Among 10 crystals that contain gallium, we want the one whose density of states near the Fermi level lies within 0.010 states/eV per atom of 0.284 states/eV per atom. We calculate the density of states near the Fermi level for one candidate at a time with PBEsol+D3, using GPAW 26.7.0. Keep in mind that the geometries come from an earlier relaxation with r2SCAN.

We already have the mean atomic mass for all candidates, as listed here.

```json
[
  {"candidate": "GaCu6Sb (Pmm2)", "mean atomic mass (u)": 71.6},
  {"candidate": "Ga2SbP (R3m)", "mean atomic mass (u)": 73.0},
  {"candidate": "AlGaBi2 (R3m)", "mean atomic mass (u)": 128.7},
  {"candidate": "AlGa3Sb3N (Pmm2)", "mean atomic mass (u)": 76.9},
  {"candidate": "Ga3SbP2 (P3m1)", "mean atomic mass (u)": 65.5},
  {"candidate": "GaCuAu2 (Heusler)", "mean atomic mass (u)": 131.8},
  {"candidate": "AlGa3P2N2 (Cm)", "mean atomic mass (u)": 40.8},
  {"candidate": "Al2Ga2SbN3 (Pm)", "mean atomic mass (u)": 44.6},
  {"candidate": "BaGa3Cu (I4mm)", "mean atomic mass (u)": 82.0},
  {"candidate": "GaAu (Pnma)", "mean atomic mass (u)": 133.3}
]
```

Earlier results for crystals that contain gallium show that those with a higher mean atomic mass mostly have a higher density of states near the Fermi level. We use this to guide the choice of the next candidate. Run 1: Ga3SbP2, giving 0.031 states/eV per atom. Too low. We move to a crystal with a higher mean atomic mass, namely GaCuAu2 (131.8 u), which gives 0.284 states/eV per atom. This crystal falls within the tolerance of the target, so the search ends with it.